Using optB88-vdW in SIESTA, we look for the strain along [0001] under uniaxial stress at which the mean nearest-neighbour distance of ScInN2 (R-3m) comes to 2.289 Å, with a tolerance of 0.001 Å. Our runs are limited to the settings -4.5, -3, -1.5 and 0 %.

We start at -4.5 % and obtain 2.274 Å. So far the result is too low. We know that stretching a crystal usually moves its atoms apart. This points to -1.5 %, which yields 2.284 Å. From a linear estimate based on the last two runs, we expect the target near 0.0 %. We run at 0 %, the closest available setting, and obtain 2.289 Å. This meets the target of 2.289 Å within the tolerance, and the search finishes after three runs.